The search covered 11 crystals of three elements, and the aim was a minimum direct gap of 4.38 eV, within 0.20 eV. The minimum direct gap was obtained for each candidate in turn with WC in Elk. The atomic positions and cells had been relaxed with PBEsol before the present calculations were made. Before the search, the mean atomic mass of every candidate was available. These values are listed in the table that follows.

| candidate | structure | mean atomic mass (u) |
|---|---|---|
| Li3BrO | Pm-3m | 23.3 |
| KMgF3 | cubic perovskite | 24.1 |
| KCaF3 | cubic perovskite | 27.2 |
| Rb3BrCl2 | P-3m1 | 67.9 |
| LiZnP | half-Heusler | 34.4 |
| KZnF3 | cubic perovskite | 32.3 |
| Cs2TiCl6 | Fm-3m | 58.5 |
| MgZn3Se4 | P3m1 | 67.0 |
| CaMg2Sb2 | P-3m1 | 66.4 |
| MgCdS2 | P3m1 | 50.2 |
| CaTiO3 | cubic perovskite | 27.2 |

For crystals of three elements, earlier work had found that the minimum direct gap tended to be smaller when the mean atomic mass was higher. This served as a guide in choosing candidates.

Starting with CaMg2Sb2, the calculation gave 1.39 eV. The value lay below the target. The next candidate therefore had a lower mean atomic mass: LiZnP, with 34.4 u, which gave 1.60 eV. This was too low, so a crystal with a lower mean atomic mass was taken next: Li3BrO, whose mean atomic mass was 23.3 u. It gave 4.33 eV. The crystal examined last was accordingly the one being looked for.